Determination of the biaxial strain in the (001) plane at which WMoSi4 (P4/nmm) attains a prescribed density

Calculations with r2SCAN, performed in VASP 6.6.1, are used to find the biaxial strain in the (001) plane that brings the density of WMoSi4 (P4/nmm) to 8.223 g/cm³ within 0.020 g/cm³. Runs are possible at -1, 0, +1 and +2 % only, and no other settings were considered.

The first calculation, at 0 %, gives 8.095 g/cm³. It is known that stretching a crystal usually lowers its density. With the value so far too low, -1 % was therefore calculated next, giving 8.231 g/cm³. This result meets the target within the tolerance. The search was accordingly concluded, two runs having been made in all.